This entry determines the biaxial strain in the (0001) plane at which Si3Sn (R3m) attains a strain normal to the plane of 0.32 %, within a tolerance of 0.07 %. The calculations use PBEsol and were run in the unnamed code. Calculations can be performed only at the following settings: -1.5, -0.75, +0.75 and +1.5 %.

At +0.75 %, the starting point, the result is -0.37 %.
The next run uses -1.5 % and gives 0.76 %. This setting was chosen because the value so far was too low, and a crystal that is stretched in a plane usually gets thinner across it.
Drawing a straight line through the two most recent results, one expects the target at roughly -0.62 %. At -0.75 %, the nearest setting to this, the value is 0.36 %.
The deviation from the target is within the tolerance, and the search ends here.